**Band gap among crystals of space group R-3m**

Out of 15 crystals of space group R-3m, we want the one with a band gap of 2.303 eV, within 0.200 eV. Calculations use PBEsol+D3(BJ) in GPAW and treat one candidate at a time. The table lists the mean atomic mass of the candidates, which is known in advance.

| candidate | mean atomic mass (u) |
|---|---|
| Na2BrCl | 40.33 |
| CsICl2 | 82.68 |
| InSb | 118.29 |
| KLaS2 | 60.53 |
| HgPbS2 | 117.98 |
| AgHF2 | 36.72 |
| Ca2IN | 55.27 |
| MgCl2 | 31.74 |
| ZnPbS2 | 84.17 |
| NaInH4 | 23.64 |
| NaInCl4 | 46.60 |
| B6P | 13.69 |
| B6As | 19.97 |
| NaInF4 | 35.63 |
| MgPbS2 | 73.91 |

Among crystals of space group R-3m, a higher mean atomic mass has so far mostly gone with a smaller band gap. This guides the choice of the next candidate.

Starting with MgCl2, we find a band gap of 5.477 eV. The value exceeds the target. Next is ZnPbS2, with a higher mean atomic mass, namely 84.17 u. The calculation gives 0.000 eV. Drawing a straight line through the last two results, we expect the target at a mean atomic mass of roughly 62.12 u. We take KLaS2 (60.53 u) and obtain 2.438 eV. The search ends here, since this is the crystal we wanted.